**Search over strain along [0001] under uniaxial stress for a chosen minimum direct gap of Ti2Si3C5 (P3m1)**

I search for the strain along [0001] under uniaxial stress that gives Ti2Si3C5 (P3m1) a minimum direct gap of 1.45 eV (tolerance 0.01 eV), calculating with r2SCAN in the unnamed code. Structure relaxation was done earlier, with PBEsol. The settings available to me are -1, -0.5, 0, +0.5 and +1 %, and no others.

Starting point: -0.5 %, giving 1.48 eV.

Too high. With a single run I cannot tell the direction, so I make a second run at 0 %, which gives 1.45 eV. That is within the tolerance. At 0 % the value is 1.45 eV, reached after two runs.